For Nb3AlPtMo3 (R3), the strain along [0001] under uniaxial stress is varied until the calculated volume per atom equals 16.394 Å³ within 0.009 Å³. All runs use PBE in VASP. Calculations are available only at the following settings: -2, -1, 0, +1 and +2 %.

An initial run is made at 0 % and gives 16.444 Å³.

The value so far is too high. Since stretching a crystal usually gives it more volume, the next run uses -1 %, which gives 16.397 Å³. The result is close enough to the target, and the search stops after two runs.